Selection of crystals that contain silicon by Fermi velocity

The question was which of 10 crystals that contain silicon had a Fermi velocity of 11.06 ×10⁵ m/s, within 0.30 ×10⁵ m/s. It was answered by rSCAN calculations in VASP, one candidate after another. The crystal structures had been relaxed with r2SCAN before these calculations. The mean atomic mass of every candidate was already known and is listed below.

| candidate | mean atomic mass (u) |
|---|---|
| ZrMoSiGe (Pmmm) | 71.97 |
| NbSi (Cmcm) | 60.50 |
| Pt2Si (I4/mmm) | 139.41 |
| NbVSiN (R3m) | 46.48 |
| TaNbSi2 (P-6m2) | 82.51 |
| MoSiC (I4mm) | 45.35 |
| TiCrSiC (R3m) | 34.99 |
| SnGeSiC (Pmm2) | 57.86 |
| CdSiN2 (R-3m) | 42.13 |
| MoSiC2 (P-4m2) | 37.01 |

Earlier results for crystals that contain silicon showed that those with a higher mean atomic mass mostly had a higher Fermi velocity. This guided the choice of candidates.

The first candidate was NbVSiN, with a Fermi velocity of 3.06 ×10⁵ m/s. The result was below the target, and the next candidate was chosen with a higher mean atomic mass. This was Pt2Si (139.41 u), which gave 11.11 ×10⁵ m/s. With this, the crystal matching 11.06 ×10⁵ m/s had been found, after two runs.